# Search over strain along [11-20] under uniaxial stress for the minimum direct gap of W3MoSe5S3 (P3m1)

This section finds, by PBE+D3(BJ) calculations in VASP 6.6.1, the strain along [11-20] under uniaxial stress at which the minimum direct gap of W3MoSe5S3 (P3m1) comes within 0.01 eV of 1.36 eV. Calculations are available only at -3, -2, -1 and 0 %.

Run 1: 0 %, result 1.27 eV.

The value from the first run, taken at the outermost setting, was too low. This left one side of the range open, and -2 % was tried next, with the result 1.36 eV.

This is within the tolerance of the target, and the search ends.